## The elastic constant C33 of crystals of space group P-3m1 that contain platinum and the choice of a candidate

One at a time, candidates from 10 crystals of space group P-3m1 that contain platinum are calculated with PBE in the unnamed code until one shows an elastic constant C33 of 299.34 GPa, within 10.00 GPa. The table below lists the formation energy of each candidate, taken from calculations made earlier.

| candidate | formation energy (eV/atom) |
|---|---|
| NiCu3Pt2 | -0.0680 |
| Cs4PtRuF12 | -2.2653 |
| AuPtSn2 | -0.3635 |
| NiPtSn2 | -0.4272 |
| PdPtSn2 | -0.5420 |
| Cs4PtIrF12 | -2.1937 |
| Cs4PtRhF12 | -2.2078 |
| CuPtSn2 | -0.3152 |
| Fe2Ni9Pt | -0.0714 |
| AgPtSn2 | -0.2874 |

Among crystals of space group P-3m1 that contain platinum, a higher formation energy has mostly gone together with a higher elastic constant C33 in earlier results, and the choice of candidates follows this trend. First, Cs4PtRhF12 is calculated. Its elastic constant C33 comes out as 17.96 GPa. The value falls short of the target, so the search moves to a higher formation energy, taking NiCu3Pt2 (-0.0680 eV/atom). Its result is 292.59 GPa. The result agrees with 299.34 GPa within the tolerance, which identifies this crystal as the one sought.